Among 11 crystals of space group R3m, one with a minimum direct gap of 0.83 eV is sought, within 0.08 eV. The minimum direct gap comes from r2SCAN+D3(BJ)-ATM runs in the unnamed code, one candidate after the other.

Each candidate's mean nearest-neighbour distance is already known from earlier calculations, as listed below.

| candidate | mean nearest-neighbour distance (Å) |
|---|---|
| WS2 | 2.406 |
| Al2GaIn2Sb5 | 2.687 |
| GaInSe2 | 2.556 |
| Be2PI | 2.184 |
| Al2GaIn2N5 | 1.942 |
| Al2GaIn2P5 | 2.391 |
| WSe2 | 2.530 |
| Al2GaIn2As5 | 2.480 |
| ZnGaAsS | 2.367 |
| Cd5Te4Se | 2.769 |
| Sc2AlIn2N5 | 2.210 |

For crystals of space group R3m, earlier results link a larger mean nearest-neighbour distance to a smaller minimum direct gap in most cases, which helps pick the next candidate.

WS2 comes first. Its minimum direct gap is 1.97 eV. The last result is too high. A larger mean nearest-neighbour distance points to Cd5Te4Se (2.769 Å), which gives 0.86 eV. That matches 0.83 eV within the tolerance. The search stops after two runs.